## Adjusting the biaxial strain in its plane until InBiSb2Te6 (single layer) has the required film height

The question is which biaxial strain in its plane gives InBiSb2Te6 (single layer) a film height of 7.432 Å, to within 0.010 Å. I answered it with PBEsol calculations in GPAW. Runs are only available at -1.2, 0, +1.2 and +2.4 %.

At 0 % the result is 7.340 Å. Too low, but one run can't show which way to move. A second run at +2.4 %: 7.142 Å.

The last two runs, joined by a straight line, put the target near -1.1 %. The closest available, -1.2 %, gives 7.436 Å. This is within the tolerance, and the search is done.